# Finding the pressure at which B2SbAs (P-4m2) reaches a given c-axis lattice thermal conductivity at 300 K

Consider B2SbAs (P-4m2). Calculations with PET-OMat-S in UPET 0.3.1 are used to find the pressure at which its c-axis lattice thermal conductivity at 300 K equals 229.27 W/(m K), to within 3.00 W/(m K). Only the settings 0, 4, 8 and 12 GPa are open to calculation, so the search proceeds over this list alone.

Starting at 0 GPa, we find 179.95 W/(m K).

With the first setting taken from one end of the range, the value it gives is too low, and so the search can only continue in one direction. Moving on to 4 GPa, we obtain 207.45 W/(m K).

Drawing a straight line through the last two results, we expect the target near 7.2 GPa. We therefore run at 8 GPa, the closest setting available, and obtain 229.88 W/(m K).

The result is within the tolerance of the target, so we stop here, having made three runs.